**Mean nearest-neighbour distance of Al2SbP (R3m) as a function of thickness of a film with (11-20) faces**

The aim is to set the thickness of a film with (11-20) faces so that Al2SbP (R3m) reaches a mean nearest-neighbour distance of 2.4495 Å, to within 0.0020 Å. Calculations with PBE in Quantum ESPRESSO 7.5 are used for this. Calculations can be run at 4.1, 8.3, 12.4 and 16.6 Å, and at no other setting.

At 4.1 Å, the starting point, the value is 2.3967 Å.

Starting at an extreme setting gave a value that was too low. Only one direction is now open. The next run uses 8.3 Å and returns 2.4396 Å.

Closer, but not there yet. Going further, to 16.6 Å, gives 2.4502 Å.

That is close enough to 2.4495 Å. The search stops after three runs.